Tuning the minimum direct gap of Ga2CdSe4 (I-4) through the biaxial strain in the (001) plane

Which biaxial strain in the (001) plane puts the minimum direct gap of Ga2CdSe4 (I-4) at 2.463 eV, allowing 0.020 eV either way? Runs with mBJ in VASP provide the answer. The atomic positions and cells come from an earlier relaxation with r2SCAN. Runs were possible at a fixed set of values, namely 0, +1.5, +3 and +4.5 %.

A first run at 0 % returns 2.553 eV. The first run sat at one end of the range of settings, and its result came out too high. That leaves settings on one side only. The next run, at +1.5 %, gives 2.508 eV. A straight line through the last two runs reaches the target at about +3.0 %. The nearest available setting is +3 %, which gives 2.412 eV. The target of 2.463 eV sits between two neighbouring settings, +1.5 % and +3 %. Both results stay outside the tolerance. So the search ends without a hit. The closest result belongs to +1.5 %: 2.508 eV. A straight line between the two points meets the target at about +2.2 %.